### Matching a required estimated Vickers hardness across crystals of space group Pmm2 that contain phosphorus

The aim was to find, among 12 crystals of space group Pmm2 that contain phosphorus, a crystal whose estimated Vickers hardness equals 3.84 GPa to within 0.10 GPa. Each candidate was calculated in turn using PET-MAD-S 1.6 in UPET.

Earlier calculations provide the bulk modulus of each candidate. These are collected in the following table.

```
candidate   bulk modulus (GPa)
In4SbAsP2                56.42
In4As3P                  57.74
B4SbAsP2                142.26
Al4As3P                  70.38
Al4AsP3                  76.23
Al4SbAsP2                67.12
AlInAsP                  67.15
AlGa5As4P2               68.30
InBAsP                   90.14
GaIn3Sb3P                48.33
Ga4SbAsP2                65.31
Al5InP6                  76.92
```

In previous work on crystals of space group Pmm2 that contain phosphorus, crystals with a higher bulk modulus were found for the most part to have a higher estimated Vickers hardness. This observation informed the order in which candidates were examined.

The first candidate, Al4As3P, gave an estimated Vickers hardness of 6.30 GPa. The result lies above the target. The next candidate, In4SbAsP2, has a lower bulk modulus (56.42 GPa) and gave 3.88 GPa. As the value lies within the tolerance, this is the crystal sought, found after two runs.